**Screening crystals that contain molybdenum for a target density**

We search 10 crystals that contain molybdenum for a crystal with a density of 3.8 g/cm³, accepting deviations up to 0.2 g/cm³. Each candidate is calculated separately with PBE in VASP 6.6.1. The table below gives the known mean atomic mass of all candidates.

```
candidate,structure,mean atomic mass (u)
NbW2Mo2,C2/m,130.50
HfTaMoC3,Imm2,81.90
WMo6C7,Cm,60.26
CoMoSiGe,Pmm2,63.90
ZrRuMo4N6,P3m1,55.01
Ti2NiMo3,Cm,73.71
MoSi7C8,R3m,24.29
WMoO4,P2_1/c,57.30
WMoC2,P-3m1,75.95
VMoS2,P-3m1,52.75
```

For crystals that contain molybdenum, earlier results indicate that a higher mean atomic mass mostly comes with a higher density, so the next candidate is picked accordingly.

We begin with HfTaMoC3, and the calculation gives 12.0 g/cm³.

This is too high, so the next candidate should have a lower mean atomic mass. We choose MoSi7C8, whose mean atomic mass is 24.29 u, and obtain 3.7 g/cm³.

With this value inside the tolerance, the crystal sought has been found, and the search ends after two runs.